At which biaxial strain in the (001) plane does the mean nearest-neighbour distance of MgF2 (rutile) come to 1.989 Å, within 0.002 Å? Calculations with LDA in SIESTA 5.4.2 answer this. The data set covers -2, -1, 0, +1 and +2 % and no intermediate settings.

First, at 0 %: 1.966 Å. It is known that stretching a crystal usually moves its atoms apart. With the current value too low, the next setting is +1 %, and it gives 1.984 Å.

The change went the right way and fell short, so the search continues to +2 %, where the result is 1.989 Å. That result is close enough to 1.989 Å, and the search stops after three runs.